The question to be answered is which of 14 crystals that contain sodium has a Young's modulus of 202.0 GPa, within 8.0 GPa. The Young's modulus is calculated for one candidate at a time with SevenNet-l3i5+D3(BJ) in SevenNet 0.13.0.

Earlier calculations give the formation energy of the candidates, which is tabulated below.

| candidate | structure | formation energy (eV/atom) |
|---|---|---|
| KNaTa2O6 | P4/mmm | -2.711 |
| Na2GeO2 | P2_12_12_1 | -1.572 |
| Na2Sr2CS | P-6 | -0.390 |
| BaNaHfNbO6 | F-43m | -2.950 |
| Na3Li3CdBr8 | C2/m | -1.616 |
| NaLi7O4 | Cm | -1.840 |
| Na3LiS4 | P-3m1 | -0.963 |
| Na2NbSbO6 | R-3 | -2.074 |
| Na2TaNbO6 | R3 | -2.576 |
| NaLaSn2O6 | P4/mmm | -2.185 |
| Na6AgAuO2 | Fm-3m | -0.774 |
| NaLiNbSbO6 | R3 | -2.087 |
| NaTi2BiO6 | P4mm | -2.481 |
| Na2InH4O4F | P4/nmm | -1.496 |

For crystals that contain sodium, earlier results indicate that the Young's modulus is mostly lower where the formation energy is higher. This trend is used in choosing the next candidate.

The first candidate is Na6AgAuO2, and its Young's modulus is found to be 51.5 GPa.

A value below the target calls for a crystal with a lower formation energy. The choice falls on NaLiNbSbO6 (-2.087 eV/atom), which yields 206.2 GPa.

The crystal sought has thus been found, after two runs.